Biaxial strain in the (0001) plane as a control on the in-plane stress of K6ZnTe4 (P6_3mc)

Our target is an in-plane stress of -0.30 GPa for K6ZnTe4 (P6_3mc), within 0.06 GPa. We vary the biaxial strain in the (0001) plane and calculate each setting with PET-MAD-S 1.6 in UPET 0.3.1. Here the calculation accepts only a few settings, namely -2, -1, +1 and +2 %.

Our first setting is +1 %. It gives 0.27 GPa.
So far the result is too high. We know that more stretching needs more tensile stress. This points us to -2 %, and the run there gives -0.61 GPa.
We fit a straight line to the last two runs and read off about -0.9 %. The run at -1 %, nearest to that, gives -0.28 GPa.
That value lies close enough to the target, -0.30 GPa, and we stop after three runs.